Finding the share of Cd replaced by Mg that gives CdO (rock salt) a set bulk modulus

At which share of Cd replaced by Mg would the bulk modulus of CdO (rock salt) come to 138 GPa, within 1 GPa? We answered this with PET-OMAD-S runs in UPET. Only the settings 0, 50, 75 and 100 % were accessible to the calculations.

The search began at 50 %, with a result of 149 GPa. As the value was too high and the direction unclear, we made a second run at 100 %. The result was 163 GPa. From a straight line through the last two points, the target lay at about 11 %. The run at 0 %, the nearest setting, gave 138 GPa. It was within the tolerance, so the search stopped there.